# Reaching a wanted maximum atomic spin moment in VMoTeS3 (P3m1): a scan of the biaxial strain in the (0001) plane

The aim is to find the biaxial strain in the (0001) plane at which the maximum atomic spin moment of VMoTeS3 (P3m1) reaches 0.64 μB, within 0.01 μB. Calculations with LDA in CP2K 2026.2 are used to answer this. All structures used here had first been relaxed with PBE+D3(BJ). At settings other than -1.2, 0, +1.2 and +2.4 %, no runs could be done.

The search begins at +1.2 %, and the result there is 0.61 μB. Too low so far, and with only one run the direction is not known. A second run at -1.2 % gives 0.36 μB. The direction was wrong. A run on the other side, at +2.4 %, gives 0.64 μB. This meets the target within the tolerance, which ended the search.